At which biaxial strain in the (0001) plane does the mean nearest-neighbour distance of Ti8C5 (R-3m) come to 2.099 Å, within 0.002 Å? I answered this with calculations using PET-MAD-S 1.6 in UPET 0.3.1. Only -1.5, 0, +1.5 and +3 % can be used as settings.

The first run, at +3 %, gives 2.138 Å. The value so far is too high. Since stretching a crystal usually moves its atoms apart, I moved to +1.5 %, which gave 2.125 Å. A linear estimate from the last two points gives about -1.5 %, so I chose the nearest available setting, -1.5 %. This yields 2.099 Å. This falls within the tolerance, which ends the search after three runs.